Here the question is at what biaxial strain in the (100) plane the mean nearest-neighbour distance of Cd3HgSe4 (Pm) comes to 2.6198 Å within 0.0020 Å, and it is answered by PET-MAD-S 1.6 calculations run in UPET 0.3.1. Only the settings -3.6, -2.4, -1.2 and 0 % were accessible in the calculations.

The search begins at 0 %, where the result is 2.6580 Å.

Because stretching a crystal usually moves its atoms apart, a result that is too high points to -1.2 % as the next setting. That run gives 2.6448 Å.

Next, -3.6 % is chosen as the available setting nearest to -3.5 %, where a straight line through the last two results meets the target. It gives 2.6205 Å.

The result meets the target of 2.6198 Å within the tolerance, which ends the search.